Among 10 crystals that contain cobalt, we search for one with a mean nearest-neighbour distance of 2.5909 Å within 0.0200 Å, calculating each candidate separately with r2SCAN in the unnamed code.

Already available for each candidate is its mean atomic mass, as listed here.

```json
[
  {"candidate": "TaAlCoIr", "structure": "P4mm", "mean atomic mass (u)": 114.8},
  {"candidate": "CoP2", "structure": "P2_1/c", "mean atomic mass (u)": 40.3},
  {"candidate": "V2Co4Si3Ge", "structure": "Amm2", "mean atomic mass (u)": 49.5},
  {"candidate": "Al2CoNi", "structure": "P4/mmm", "mean atomic mass (u)": 42.9},
  {"candidate": "Fe2CoPb", "structure": "F-43m", "mean atomic mass (u)": 94.5},
  {"candidate": "TiCo2RuSi8", "structure": "Pmm2", "mean atomic mass (u)": 41.0},
  {"candidate": "AlCoAg2", "structure": "P4/mmm", "mean atomic mass (u)": 75.4},
  {"candidate": "MnCo2Sb", "structure": "Heusler", "mean atomic mass (u)": 73.6},
  {"candidate": "Al3CoNiCu", "structure": "Amm2", "mean atomic mass (u)": 43.7},
  {"candidate": "CoNi2S4", "structure": "spinel", "mean atomic mass (u)": 43.5}
]
```

Among crystals that contain cobalt, earlier results show that the mean nearest-neighbour distance is mostly larger where the mean atomic mass is higher. This rule guides the search.

1. To start, we take CoNi2S4, which gives 2.1623 Å.
2. Too low, then. Next is Fe2CoPb, whose mean atomic mass of 94.5 u is higher, and it yields 2.6430 Å.
3. To bring the result down, the search picks a crystal with a lower mean atomic mass: AlCoAg2 (75.4 u). It gives 2.6703 Å.
4. Contrary to expectation, AlCoAg2 takes us further from the target, a sign that mean atomic mass is not all that counts. We continue searching. To bring the value down, MnCo2Sb is calculated (mean atomic mass 73.6 u, lower): 2.5866 Å.

So MnCo2Sb is the answer, with 2.5866 Å, found after four runs.